The density of TiRu2W (P4/mmm) depends on the biaxial strain in the (001) plane, and the task is to find the setting at which it equals 12.455 g/cm³ within 0.030 g/cm³. All calculations use PET-OMAD-S in UPET 0.3.1. The calculations are possible at the settings -3, -1.5, 0, +1.5 and +3 % and at no others.

The search begins at 0 %, where the result is 12.619 g/cm³.
So far the value is too high. Since stretching a crystal usually lowers its density, the next setting should lie on the side that corrects this, and +1.5 % was chosen. It gave 12.469 g/cm³.
This is close enough to the target to end the search, which took two runs in total.